Which of 16 crystals of space group Cmmm has a minimum direct gap of 1.31 eV, within 0.10 eV? The minimum direct gap is calculated with PBE in the unnamed plane-wave code, one candidate at a time. The table below lists the candidates together with their formation energy, as obtained in earlier calculations.

```
candidate    formation energy (eV/atom)
VInO4                             −1.83
Ba3Ti2SnO9                        −2.78
Ba4Zr5PbO15                       −3.11
TiGeO4                            −2.30
TiSi2SnO8                         −2.34
NbInO4                            −2.18
CuBiCl4                           −0.77
TaInO4                            −2.29
Ba2SrSn3O9                        −2.16
BaSrHf2O6                         −3.31
ScNbO4                            −3.02
GeSnO4                            −1.55
ZrSiO4                            −2.80
ZrGeO4                            −2.41
CaZr2PbO6                         −2.83
ZrTiO4                            −3.16
```

Earlier results for crystals of space group Cmmm show that those with a higher formation energy mostly have a smaller minimum direct gap, and this guides the choice among the candidates. Beginning with Ba2SrSn3O9, the minimum direct gap is found to be 0.90 eV. The last result lies below the target, which points to a crystal with a lower formation energy. ZrGeO4, at −2.41 eV/atom, produces 1.32 eV. This is the crystal the search was meant to find, and it took two runs to reach it.